At which strain along [100] under uniaxial stress does W2Mo3 (C2/m) reach a uniaxial stress of -5.69 GPa, within 0.60 GPa? Runs with EAM in LAMMPS 22 Jul 2025 answer this. The grid of settings is fixed at -1.5, -0.75, +0.75 and +1.5 %, so every run has to use one of these.

First run at -0.75 % gives -2.80 GPa. As more stretching needs more tensile stress, a value that is too high calls for a step toward -1.5 %. That run gives -5.63 GPa. That meets the target of -5.69 GPa within tolerance. Search closed after two runs.